Reaching a set volume per atom in Ni2PdPtGe4 (Pm) by changing the share of Ge replaced by Si

Target: a volume per atom of 14.6 Å³ for Ni2PdPtGe4 (Pm), with a tolerance of 0.1 Å³. We vary the share of Ge replaced by Si and calculate each case with r2SCAN in the unnamed plane-wave code. Any run has to use one of 0, 25, 50, 75 and 100 %. Settings in between are not available.

Run one, at 100 %: 13.5 Å³. The first run used a setting at the end of the range. Its result was too low. Only settings on one side remain. The next run uses 50 %. It gives 14.1 Å³.

Drawing a line through the last two points puts the target near 8 %. We take 0 %, the closest option, and get 14.8 Å³. Fit a straight line to the last two results and the target lands at roughly 14 %. At 25 %, the nearest setting, we get 14.5 Å³. This is close enough to 14.6 Å³, within the tolerance. The search ends after four runs.

For reference, the table collects all runs from above in the order they were carried out.

| share replaced (%) | volume per atom (Å³) |
|---|---|
| 100 | 13.5 |
| 50 | 14.1 |
| 0 | 14.8 |
| 25 | 14.5 |